Which of 10 crystals of space group C2/m has a longitudinal speed of sound of 5.776 km/s, within 0.200 km/s? I calculate the longitudinal speed of sound with SevenNet-0 in SevenNet, one candidate at a time.

The following table lists the mean nearest-neighbour distance for every candidate, as known from earlier calculations.

| candidate | mean nearest-neighbour distance (Å) |
|---|---|
| Cs3Mg3Br7Cl2 | 2.8651 |
| Ba2SrCaAg4Bi4 | 3.0726 |
| Ba2Na4SrCaBi4 | 3.2561 |
| Zr3HfN4 | 2.2690 |
| TaNb3C2N2 | 2.1957 |
| ZrNbW2C4 | 2.1967 |
| CdPb5Se6 | 2.9759 |
| Ti3Al2Ga | 2.8075 |
| TiTaNbO6 | 1.9920 |
| In2Ag3BiO6 | 2.1486 |

Earlier results on crystals of space group C2/m link a larger mean nearest-neighbour distance to a lower longitudinal speed of sound in most cases, and I rely on that when picking candidates. I begin the search with Ba2Na4SrCaBi4 and obtain a longitudinal speed of sound of 2.547 km/s. Since the value is too low, I choose a crystal with a smaller mean nearest-neighbour distance, namely ZrNbW2C4 at 2.1967 Å. Its result is 6.092 km/s. If I draw a straight line through the last two results, the target falls at a mean nearest-neighbour distance of about 2.2911 Å. The closest remaining candidate is Zr3HfN4, at 2.2690 Å, and it yields 6.754 km/s. The rule of thumb fails for Zr3HfN4: its result lies further from the target. So the mean nearest-neighbour distance is only part of the picture, and I keep searching. To bring the value down, I go to a crystal with a larger mean nearest-neighbour distance: Ti3Al2Ga (2.8075 Å). It gives 5.707 km/s. With this crystal I have found the one with 5.776 km/s, after four runs in all.